Locating the biaxial strain in the (001) plane that gives Ta (bcc) a chosen mean nearest-neighbour distance

Target: a mean nearest-neighbour distance of 2.870 Å for Ta (bcc), within 0.001 Å. The setting varied is biaxial strain in the (001) plane, and each run uses PET-MAD-S 1.6 in UPET 0.3.1. The available settings are limited to -1.5, -0.75, 0, +0.75 and +1.5 %.

The first run, at 0 %, gives 2.866 Å. With the result too low and given that stretching a crystal usually moves its atoms apart, the search moves to +1.5 %: 2.875 Å. A straight line through the last two runs reaches the target at about +0.67 %. The nearest available setting is +0.75 %, which gives 2.871 Å. The result is close enough to the target, and no further runs are needed.